Among 15 crystals that contain lutetium, we look for a maximum zone-centre phonon frequency without LO shift of 622 cm⁻¹. A deviation of up to 30 cm⁻¹ is accepted. Candidates are calculated one by one with PBE, using VASP.

Here is the volume per atom for each candidate, taken from earlier calculations.

```
candidate,volume per atom (Å³)
LuHg (CsCl type),24.457
LiLuO2 (R-3m),11.863
LuTaO4 (P2/c),12.579
LuInN2 (P4/mmm),13.298
LuAlN2 (I4_1/amd),11.274
LaLuAl2O6 (P4/mmm),10.502
LuTiSi (P4/nmm),19.555
LuNbO4 (P2_1),11.788
LuYO3 (R32),14.398
LuVO4 (I4_1/amd),13.184
Cs2LiLuCl6 (Fm-3m),29.177
LuN (rock salt),13.416
LuTaO4 (Cmmm),12.952
Ba2LuNbO6 (Fm-3m),14.986
LuNbSi2O8 (I-4m2),11.028
```

Earlier results for crystals that contain lutetium show that a larger volume per atom mostly goes with a lower maximum zone-centre phonon frequency without LO shift. This guides the choice.

We calculate LuN first. It gives 208 cm⁻¹.

Since the result is too low, we choose a crystal with a smaller volume per atom. This is LaLuAl2O6, at 10.502 Å³. Its result is 818 cm⁻¹.

A straight line through the last two results reaches the target at a volume per atom near 11.438 Å³. The closest candidate still left is LuAlN2 (11.274 Å³), which gives 629 cm⁻¹.

So this is the crystal we were looking for.